# Finding the share of Cr replaced by Pt that gives CrSe2 (single layer) a chosen maximum atomic spin moment

We want to know at which share of Cr replaced by Pt the maximum atomic spin moment of CrSe2 (single layer) comes to 2.70 μB, allowing a deviation of 0.01 μB. Calculations with r2SCAN in the unnamed code give the answer. Before these calculations, the structures had been relaxed with another method, PBE. The runs can only be made at the following settings: 0, 25, 50 and 75 %.

At 50 %, the first run gives a value of 2.77 μB.

The value is above the target. With only one run, the direction is not yet known, so we try 25 % next, which gives 2.70 μB. This meets the tolerance, and the search finishes.